Using the strain along [010] under uniaxial stress to reach a target uniaxial stress for Ge2Sb2Te5 (Cm)

Here we want to know what strain along [010] under uniaxial stress brings the uniaxial stress of Ge2Sb2Te5 (Cm) to 2.74 GPa, within a tolerance of 0.30 GPa. Each step is a calculation with PBEsol using Quantum ESPRESSO 7.5. Keep in mind that runs can only be done at the following settings: -2.4, -1.2, +1.2 and +2.4 %.

The first calculation, at +1.2 %, gives 1.53 GPa. So far the value is too low. Since more stretching needs more tensile stress, the next setting should lie on the side this points to, so we try +2.4 %. It gives 2.82 GPa.

That is within the tolerance of the target, so the search is finished. An interpolation between the runs suggests that exactly 2.74 GPa lies at about +2.33 %.